The runs below search for the biaxial strain in the (100) plane that gives Pb8TeSe7 (C2/m) an in-plane stress of -1.150 GPa, allowing 0.100 GPa either way. They were done with MACE-MPA-0 in MACE. Within this data set, results can only be looked up at -2, -1, +1 and +2 %.

Starting at -1 %, the calculation gives -0.593 GPa. We know that more stretching needs more tensile stress. With the value so far too high, the next run is placed at -2 %. It gives -1.196 GPa.

Since this falls within the tolerance, the search is complete. If one interpolates between the runs, a value of exactly -1.150 GPa corresponds to about -1.92 %.